## Picking a crystal by its density from crystals of space group P4mm that contain germanium

Which of 13 crystals of space group P4mm that contain germanium has a density of 7.8 g/cm³, within 0.3 g/cm³? We calculate the density for one candidate at a time, with LDA in SIESTA 5.4.2.

Each candidate's mean atomic mass is already available:

\begin{tabular}{lr}
\hline
candidate & mean atomic mass (u) \\
\hline
CoPdSiGe & 66.52 \\
Ca2GeSnF8 & 35.29 \\
MoSiGe & 65.55 \\
VSiGe & 50.55 \\
GeSnBr2O2 & 63.86 \\
TiGeO3 & 33.70 \\
TiTaV2Ge2 & 79.33 \\
TaWSi2Ge2 & 94.37 \\
CoNiSiGe & 54.59 \\
TiWSi2Ge2 & 72.19 \\
HfTaV2Ge2 & 101.10 \\
CoRuSiGe & 65.18 \\
MgGeO3 & 28.99 \\
\hline
\end{tabular}

For crystals of space group P4mm that contain germanium, earlier results suggest that the density is mostly higher when the mean atomic mass is higher. We let this guide the search.

1. First comes CoRuSiGe: 8.7 g/cm³.
2. The result is above the target, so we move to a lower mean atomic mass. The crystal CoNiSiGe, at 54.59 u, gives 7.8 g/cm³.

So this is the crystal we wanted, found after two runs.